The goal is a density of 7.760 g/cm³, within 0.007 g/cm³, for NbC (rock salt), and the setting we vary is the pressure. All runs use r2SCAN in the unnamed plane-wave code. Runs are only possible at the following settings: 0, 1.5, 3 and 6 GPa.

Starting from 0 GPa, the result is 7.741 g/cm³. Our current value is too low. Physics points the way here: pressure raises the density. Following that, we moved to 3 GPa and obtained 7.814 g/cm³. The target now lies between the results at 0 GPa and 3 GPa, so the next run is at 1.5 GPa, between the two. It gives 7.778 g/cm³. The target of 7.760 g/cm³ lies between the results for 0 GPa and 1.5 GPa, two neighbouring settings, and neither is close enough to count. The search therefore ends with 1.5 GPa as the closest setting, at 7.778 g/cm³. Linear interpolation between the two results suggests the target would be reached at about 0.8 GPa.